### Finding the pressure that gives Al3B5N8 (Amm2) the wanted lattice parameter a

We want the pressure that brings the lattice parameter a of Al3B5N8 (Amm2) to 2.656 Å, allowing 0.002 Å either way. Calculations with r2SCAN+rVV10 in VASP settle this. The settings we can compute are limited to 0, 2, 4 and 6 GPa.

The first run, at 0 GPa, gives 2.667 Å. So far the result is too high. We know that pressure usually shortens the lattice parameters, and that points the search toward 4 GPa. The run with 4 GPa gave 2.644 Å. A straight line through the last two runs reaches the target at about 1.9 GPa. The nearest available setting is 2 GPa, which gives 2.655 Å. That falls within the tolerance, which finishes the search after three runs.